# Finding the biaxial strain in the (100) plane at which Al2GaP3 (I-4m2) reaches a target density

At which biaxial strain in the (100) plane does the density of Al2GaP3 (I-4m2) come to 2.861 g/cm³, within 0.008 g/cm³? This was determined from PBEsol calculations in VASP. Within this study, runs can be made at -2, -1, 0, +1 and +2 % and at no other setting.

Our initial setting of +1 % gives 2.905 g/cm³. At this stage the result was too high. It is known that stretching a crystal usually lowers its density, so +2 % was chosen next, giving 2.864 g/cm³. No further settings were tried, as this value falls within the tolerance. The search thus required two runs.